This brief records a search among 10 crystals that contain titanium for an elastic constant C11 of 124 GPa (tolerance 10 GPa). Each candidate is calculated in turn with CP2K 2026.2 at the LDA level. For each candidate, the volume per atom has already been calculated. These values are as follows.

| candidate | volume per atom (Å³) |
|---|---|
| Mg2TiSiO6 (R3) | 9.3 |
| TiSnSe4 (P3m1) | 22.8 |
| TiC (rock salt) | 9.6 |
| Rb4TiSe4 (P-43m) | 33.4 |
| TiZn3 (Cu3Au type) | 13.9 |
| TiCoBi (half-Heusler) | 17.2 |
| TiAl3N4 (P-43m) | 10.6 |
| TiAsCl (P3m1) | 19.5 |
| TiZnNi2 (Heusler) | 11.7 |
| Ti2CO (R-3m) | 9.5 |

Earlier results for crystals that contain titanium show that those with a larger volume per atom mostly have a lower elastic constant C11. This relation guides the choice of the next candidate.

Ti2CO is calculated first. Its elastic constant C11 is 485 GPa. The value lies above the target. Moving to a larger volume per atom, the next choice is TiSnSe4 (volume per atom: 22.8 Å³), with the result 119 GPa. This crystal therefore meets the requirement, and the search concludes after two runs.